**Search among crystals that contain chlorine for a crystal with a specified transverse speed of sound**

Among 9 crystals that contain chlorine, the aim was to find one with a transverse speed of sound of 1.452 km/s within 0.060 km/s. The transverse speed of sound was calculated for one candidate at a time with PBEsol in Quantum ESPRESSO. The table below lists the mean atomic mass, known in advance for each candidate.

| candidate | structure | mean atomic mass (u) |
|---|---|---|
| Tl2BrCl | P4/mmm | 131.0 |
| K4ClF3 | Pm-3m | 31.1 |
| Sr3SbCl3 | Pm-3m | 70.1 |
| Na2ScH4ClO4 | P4/nmm | 16.2 |
| Rb4Br3Cl | Pm-3m | 77.1 |
| Na4ClF3 | Pm-3m | 23.1 |
| Cs4ClF3 | Pm-3m | 78.0 |
| Ca2NCl | R-3m | 32.4 |
| Rb4ClF3 | Pm-3m | 54.3 |

Candidates were selected using the trend found earlier for crystals that contain chlorine: a higher mean atomic mass mostly came with a lower transverse speed of sound. Starting with Na2ScH4ClO4, we obtained 2.460 km/s. The value was above the target. A crystal with a higher mean atomic mass, Rb4ClF3 at 54.3 u, was calculated next and yielded 1.849 km/s. From the last two results, a straight line indicated a mean atomic mass of about 79.1 u. Of the crystals not yet calculated, Cs4ClF3 (78.0 u) was closest and gave 1.454 km/s. This matched the target of 1.452 km/s within the tolerance, so this crystal was the one being looked for.